The question addressed is which thickness of a film with (001) faces gives ScN (rock salt) an electron affinity of 2.9 eV to within 0.1 eV. The answer comes from a series of PBE calculations in VASP. No runs can be made between the listed settings, which are 4.5, 6.8, 9 and 11.3 Å.

The initial run is made at 6.8 Å and returns 3.3 eV. This is too high, and a single run does not show which way the setting should move, so a second run follows at 9 Å. It gives 3.4 eV. The previous step went in the wrong direction, so the workflow turns to 4.5 Å, on the opposite side, where it obtains 2.9 eV. The result is within the tolerance, so the workflow accepts it and stops the search.